### CuF2 (single layer): finding the biaxial strain in its plane that gives a target effective hole mass

The aim is to find the biaxial strain in its plane at which the effective hole mass of CuF2 (single layer) reaches 1.71 mₑ, within 0.02 mₑ. Calculations with PBEsol in VASP are used to answer this. Runs can be performed at 0, +1, +2 and +4 %, and at no settings in between.

The first run, at 0 %, gives 1.87 mₑ. The opening run sat at one end of the available settings, and the value it produced was too high. The remaining candidates all lie on one side, so +1 % comes next. Its result is 1.81 mₑ. According to a straight line through the previous two runs, the target lies at about +2.7 %. At +2 %, the setting closest to this, the calculation gives 1.76 mₑ. The last step went in the right direction but not far enough, so the next run is at +4 %, further on. It gives 1.64 mₑ. Both neighbouring settings, +2 % and +4 %, miss the tolerance, although the target of 1.71 mₑ lies between their results. The search therefore reports +2 % as the closest, with 1.76 mₑ. Interpolating linearly between the two results gives an estimate of about +2.8 %.